Calculations with AM05 in VASP 6.6.1 were run to find the strain along [11-20] under uniaxial stress that brought the transverse strain of Ti3Ga (P6_3/mmc) to -0.294 % within 0.050 %. No runs could be made outside the settings -1.5, -0.75, +0.75 and +1.5 %.

The starting point was -1.5 %. The result was 0.482 %. The last result was too high. The next setting, +0.75 %, was chosen on the side indicated by the fact that a crystal that is stretched in one direction usually shrinks across it. It gave -0.265 %. This satisfied the target value, -0.294 %, within the tolerance. The search was stopped after two runs.